Using VASP 6.6.1 and r2SCAN, we look for the biaxial strain in the (001) plane at which the calculated mean nearest-neighbour distance of AlAs (zinc blende) equals 2.449 Å, allowing a deviation of 0.001 Å. The calculations in this exercise can only be run at the following settings: -3, -2, -1 and 0 %.

We begin with a run at 0 %, which gives 2.458 Å.

Our current result is too high, and we know that stretching a crystal usually moves its atoms apart. This tells us which side of the range to search, and the next run, with -1 %, gives 2.449 Å.

This lies within the tolerance of the target, so the search ends here.